## Finding the share of Pb replaced by Ag that gives PbO (P4/nmm) a prescribed gap between filled and empty levels

The question to be answered is at which share of Pb replaced by Ag the gap between filled and empty levels of PbO (P4/nmm) reaches 0.085 eV, within 0.030 eV. It is answered by calculations with PBEsol+D3 in GPAW 26.7.0. The geometries were taken from an earlier relaxation carried out with r2SCAN+D3(BJ). It is assumed that runs are possible at 0, 6.25, 12.5 and 25 % and at no other settings.

The first run, at 25 %, gives 0.000 eV. The first run was made at the extreme setting, and the value obtained is too low. Only settings on one side remain, so 12.5 % is taken next. It gives 0.137 eV. The target 0.085 eV lies between the results for the neighbouring settings 12.5 % and 25 %, but neither result falls within the tolerance. The closest is obtained with 12.5 %, namely 0.137 eV. A straight line between the two results reaches the target at about 17.2 %.